We look for the thickness of a film with (110) faces at which AlAs (zinc blende) has an ionisation energy of 5.65 eV, within 0.02 eV. All runs use PBEsol in GPAW. Only the settings 4, 8, 12 and 16.1 Å are available for runs.

At 12 Å, the first run gives 5.36 eV.
The value is too low. With one run the direction is unknown, so we try 16.1 Å, which gives 5.35 eV.
The last step went the wrong way, so the next run is at 8 Å, on the other side. It gives 5.40 eV.
The last step moved toward the target without reaching it. At 4 Å, further on, the result is 5.66 eV.
The result meets the target of 5.65 eV within tolerance, and the search is complete.

Runs to date, in order of execution:

| thickness (Å) | ionisation energy (eV) |
|---|---|
| 12 | 5.36 |
| 16.1 | 5.35 |
| 8 | 5.40 |
| 4 | 5.66 |